## Screening elemental crystals for a wanted elastic constant C12

Here there are 13 elemental crystals, and the goal is the one whose elastic constant C12 comes to 146 GPa, within 5 GPa. Each candidate is calculated separately with revPBE, using SIESTA.

The earlier calculations give us the mean nearest-neighbour distance of every candidate, as the table shows:

```
candidate      mean nearest-neighbour distance (Å)
Ti (fcc)                                    2.9317
Ni (fcc)                                    2.5073
Si (P6_3/mmc)                               2.3801
Ba (bcc)                                    4.2280
C (P6_3/mmc)                                1.5539
Nb (bcc)                                    2.8789
Pt (fcc)                                    2.8158
Hg (I4/mmm)                                 3.1729
Au (fcc)                                    2.9752
Mg (hcp)                                    3.1890
Cu (fcc)                                    2.5897
Sn (I4/mmm)                                 3.3903
Pd (fcc)                                    2.8003
```

We lean on earlier results for elemental crystals here, which show that those with a larger mean nearest-neighbour distance mostly have a lower elastic constant C12.

The first candidate is Au, with an elastic constant C12 of 120 GPa. We're below the target, so we pick Pd, whose mean nearest-neighbour distance of 2.8003 Å is smaller. That gives 144 GPa. So this is the crystal we were looking for.